Which biaxial strain in the (0001) plane gives CoCuAg2 (P-6m2) the wanted Fermi velocity

The task was to set the biaxial strain in the (0001) plane so that CoCuAg2 (P-6m2) had a Fermi velocity of 4.21 ×10⁵ m/s, within 0.01 ×10⁵ m/s. Calculations with PBE in Quantum ESPRESSO 7.5 answered it. We could run the calculations at -0.5, 0, +0.5 and +1 % and at no other settings.

The first run was at −0.5 %. It gave 4.34 ×10⁵ m/s. The first run had used the setting at one end of the range. Its result was too high. Only settings on one side were left. The next was +0.5 %. It gave 4.23 ×10⁵ m/s. The result improved but did not reach the target. At +1 %, further along, we got 4.17 ×10⁵ m/s. Results for the neighbouring settings +0.5 % and +1 % bracketed the target of 4.21 ×10⁵ m/s. Neither was close enough. The best was +0.5 %, with 4.23 ×10⁵ m/s. A straight line between the two results hit the target at about +0.67 %. No setting was found.